# Tuning the mean nearest-neighbour distance of TaNbCN (P3m1) by strain along [0001] under uniaxial stress

The strain along [0001] under uniaxial stress giving TaNbCN (P3m1) a mean nearest-neighbour distance of 2.024 Å (within 0.001 Å) is sought. Each run uses PBEsol in VASP. Runs are available only at -1.5, -0.75, 0, +0.75 and +1.5 %.

The first calculation, at 0 %, gives 2.028 Å. Because stretching a crystal usually moves its atoms apart, a value that is too high calls for a step toward -0.75 %. Run at -0.75 %: 2.024 Å. That meets the tolerance. No further runs needed.